At what biaxial strain in the (001) plane does GaN (zinc blende) have a minimum direct gap of 1.40 eV, within 0.01 eV? This is determined by calculation, using PBE in Quantum ESPRESSO 7.5. Only the settings -0.75, 0, +0.75 and +1.5 % are available for calculation.

The initial run was made at 0 % and gave 1.58 eV.

The result exceeds the target, but one run cannot show the trend. A second run at +1.5 % gives 1.40 eV. This meets the target of 1.40 eV within tolerance. The search is complete after two runs.